Searching crystals that contain zirconium for a given maximum zone-centre phonon frequency without LO shift

Here the aim is to find, among 14 crystals that contain zirconium, one with a maximum zone-centre phonon frequency without LO shift of 183.18 cm⁻¹, within 20.00 cm⁻¹. The calculations use PET-MAD-S 1.6 in UPET 0.3.1 and cover one candidate at a time. Earlier calculations give the mean nearest-neighbour distance for every candidate. They are listed below.

```
candidate    structure  mean nearest-neighbour distance (Å)
Ba3Zr3Sn2C2      P-4m2                                 2.64
Zr3Nb5Si8           Pm                                 2.52
Zr3CN2          I4/mmm                                 2.30
ZrTiH2              Pm                                 1.92
ZrTa4C5           C2/m                                 2.23
Zr2HfCN2          Immm                                 2.28
Zr2Ti2CN3         R-3m                                 2.21
Zr2HfTiSi8          Cm                                 2.53
Zr6CN5           P-3m1                                 2.30
YZrHf2           P-6m2                                 3.18
ZrHfSiGe          Pmm2                                 2.72
ZrZnCu2Se3S         P1                                 2.36
ZrHf                Cm                                 3.15
ZrHf           WC type                                 3.17
```

Earlier results for crystals that contain zirconium show that those with a larger mean nearest-neighbour distance mostly have a lower maximum zone-centre phonon frequency without LO shift. This guides the choice.

1. The first candidate is ZrTa4C5. Its maximum zone-centre phonon frequency without LO shift comes out as 635.87 cm⁻¹.
2. Since this is too high, ZrHfSiGe is chosen next. Its mean nearest-neighbour distance, 2.72 Å, is larger. It gives 336.16 cm⁻¹.
3. The result is too high. The next candidate is ZrHf (WC type), with a larger mean nearest-neighbour distance of 3.17 Å. It gives 135.71 cm⁻¹.
4. A straight line through the last two results puts the target at a mean nearest-neighbour distance of about 3.06 Å. Of the candidates left, ZrHf (Cm) comes nearest, at 3.15 Å. It gives 169.94 cm⁻¹.

This crystal is the one sought. The search took four runs.